Finding the share of C replaced by B at which VWC2 (Pmm2) reaches a given lattice parameter c

The task is to find the share of C replaced by B for which the lattice parameter c of VWC2 (Pmm2) equals 4.9874 Å, allowing 0.0010 Å. Runs are done with PBE in GPAW 26.7.0. Possible settings for the runs: 0, 6.25, 12.5 and 25 % only.

The first calculation, at 12.5 %, comes out at 4.9930 Å.
The value is too high, but a single run gives no direction. Tried 6.25 % next and got 4.9879 Å.
That meets the target of 4.9874 Å within tolerance. No further runs needed.